Which of these 11 films that contain sulfur has an ionisation energy of 6.610 eV, within 0.070 eV? To find out, we calculate the ionisation energy candidate by candidate, with r2SCAN+rVV10 in VASP. Before these calculations, the structures were relaxed with a different method, PBEsol.

For reference, we list the band gap of each candidate. These values come from earlier calculations.

```
candidate          crystal structure                    film  band gap (eV)
Pb4TeSe2S(100)                I4/mmm                   6.2 Å            1.3
GaCuSeS(11-20)                  P3m1                   7.7 Å            1.0
Mg4CdS5(100)                   I-4m2                   6.0 Å            3.1
Zn2SeS(11-20)                    R3m                   5.8 Å            2.5
Ge3TeSeS(010)                     Cm                   7.9 Å            0.9
Li2Ga2SeS3(11-20)                  –  8 Å, Se at the surface            2.4
SnPbTeS(11-20)                   R3m                   4.3 Å            1.4
BaHfS3(11-20)                   P3m1                   8.9 Å            2.1
ReMoTe2S2(110)                  Imm2                  10.0 Å            0.2
PbS(001)                   rock salt                  17.7 Å            1.2
RbSO2F(001)                   P2_1/m                  20.4 Å            4.4
```

The choice is guided by what earlier results show for films that contain sulfur. Within this group, a larger band gap mostly comes with a higher ionisation energy. For Li2Ga2SeS3(11-20), the first crystal we calculate, the ionisation energy is 6.291 eV. This is too low, so we turn to a crystal with a larger band gap: Mg4CdS5(100), whose band gap is 3.1 eV. It gives 6.238 eV. The calculation for Mg4CdS5(100) moved away from the target. This shows that the band gap is not the only thing that counts, and we continue. Since the value is too low, the next candidate should have a larger band gap. We take RbSO2F(001), with 4.4 eV, which gives 6.561 eV. Since this falls within the tolerance, this crystal is the answer, found after three runs.